## Which of the crystals of three elements has the wanted volume per atom?

Which of 14 crystals of three elements has a volume per atom of 10.73 Å³, within 0.60 Å³? The volume per atom is calculated with PET-OMAD-S in UPET, one candidate at a time.

For every candidate, the mean atomic mass is already available:

| candidate | structure | mean atomic mass (u) |
|---|---|---|
| Pt4SiGe | Cmmm | 146.84 |
| CuSn2Pb2 | Ccc2 | 143.07 |
| InSiB | P6_3/mmc | 51.24 |
| Ag2Ge2O3 | R-3m | 58.43 |
| YScB4 | Pmmm | 29.52 |
| NbCu3Te4 | P-43m | 99.24 |
| SrLiP | P6_3/mmc | 41.84 |
| InAu2Sn | P-6m2 | 156.87 |
| TaNbBi2 | Cm | 172.95 |
| WSnO4 | Pnna | 61.09 |
| NaLi2Ga2 | I4/mmm | 35.26 |
| Al2In3As5 | Imm2 | 77.30 |
| BPO4 | P3_121 | 17.63 |
| CrWO6 | Cmmm | 41.48 |

To pick the next candidate, we use a trend seen in earlier results for crystals of three elements: a higher mean atomic mass mostly comes with a larger volume per atom. The first candidate is BPO4, with a volume per atom of 9.70 Å³. Since the result is too low, we pick a crystal with a higher mean atomic mass, namely YScB4 (29.52 u), and get 10.87 Å³. Since the result lies within the tolerance, the search is over and this crystal is the one sought.